## Selecting one of the crystals of four elements by its shear modulus

This section looks for a shear modulus of 26.59 GPa among 11 crystals of four elements, with a tolerance of 1.00 GPa. Calculations use PBEsol in VASP 6.6.1 and are done one by one. Earlier calculations give the mean nearest-neighbour distance for each candidate. These values are listed below.

```
candidate            mean nearest-neighbour distance (Å)
LiMgCdPd (F-43m)                                    2.78
SnPb2SeS2 (I4/mmm)                                  2.92
Cd3HgTeSe3 (P3m1)                                   2.67
Li3InCo2O6 (C2/m)                                   1.97
CaY2Te2Se2 (P2/m)                                   2.88
Al6Sb3As2P (Pmm2)                                   2.50
SrZrSeO2 (P4/mmm)                                   2.38
CaMgCdSb2 (P3m1)                                    2.93
Li4ZnCd3As4 (P-43m)                                 2.63
AlGaIn2As4 (P3m1)                                   2.50
Mg2ZnCdO4 (P4mm)                                    2.09
```

Earlier results for crystals of four elements show that those with a larger mean nearest-neighbour distance mostly have a lower shear modulus. This guides the choice.

1. CaY2Te2Se2 is calculated first. The shear modulus is 25.52 GPa.
2. To bring the value up, a crystal with a smaller mean nearest-neighbour distance is chosen. This is LiMgCdPd (2.78 Å), which gives 27.05 GPa.

This crystal matches the target. No further candidates are needed.